## Finding a crystal with a given formation energy among crystals that contain bismuth

We searched 13 crystals that contain bismuth for one with a formation energy of -2.6667 eV/atom, within 0.1000 eV/atom. Each candidate was calculated in turn with PBE in VASP.

The table below lists the mean nearest-neighbour distance of each candidate from earlier calculations.

```
candidate     structure  mean nearest-neighbour distance (Å)
PbBi               R-3m                               3.5552
Sr2TiBiO6        P4/mmm                               2.1729
Pd4BiAs2PBr4         P1                               2.4459
In3Ge2BiS8         C222                               2.6273
InBi               R-3m                               3.4839
GeBiSbTe4         I-4m2                               3.0489
LuAlBi2O6            R3                               2.0158
TaBiS2             R-3m                               2.7157
La2AlBiO6           R-3                               2.0842
Cd3BiAs            Cmme                               2.8297
AuBi8Sb            C222                               3.0770
Y2Mg3Bi4          P-43m                               3.0105
LuAl2BiO6            R3                               1.9863
```

Among crystals that contain bismuth, a larger mean nearest-neighbour distance mostly goes with a higher formation energy, according to earlier results. This trend guided the search. Sr2TiBiO6 was calculated first. It gives -2.3733 eV/atom. To lower the result, we chose LuAlBi2O6, whose mean nearest-neighbour distance is smaller (2.0158 Å). This gives -2.1441 eV/atom. For LuAlBi2O6, the value went the wrong way. The mean nearest-neighbour distance alone does not decide the result. To lower the result, we chose LuAl2BiO6, whose mean nearest-neighbour distance is smaller (1.9863 Å). This gives -2.6413 eV/atom. Its value matches -2.6667 eV/atom within the tolerance, so this crystal is the one we looked for.